To find which of 10 crystals of four elements has an effective hole mass of 2.56 mₑ within 0.09 mₑ, I calculated the effective hole mass for one candidate at a time with LDA in GPAW with local orbitals. Before these calculations, the structures had been relaxed with a different method, r2SCAN. Earlier calculations give the following band gaps for the candidates:

```
candidate    structure  band gap (eV)
AlGa3SbP3         Pmm2           0.66
ZrTiSn2O6       P4/mmm           1.53
Zn2AlAgSe4       I-42m           0.90
Mg3Zn2Pb3S8       C2/m           0.88
WSi2GeO8          P3m1           2.50
Mg2SiGeO6           Cc           3.31
MgBeGe2As4         I-4           0.48
Al2GaIn5Te8         C2           0.31
BeCd5SeS5           Cm           0.97
ZnCd5SeS5           Cm           0.80
```

Earlier results for crystals of four elements show that those with a larger band gap mostly have a larger effective hole mass. That is a useful guide when choosing the next candidate.

For AlGa3SbP3, the first one tried, the effective hole mass is 0.17 mₑ. The result is below the target, so I moved to a crystal with a larger band gap, namely WSi2GeO8 (2.50 eV). That gives 2.50 mₑ. So this crystal is the one, found after two runs.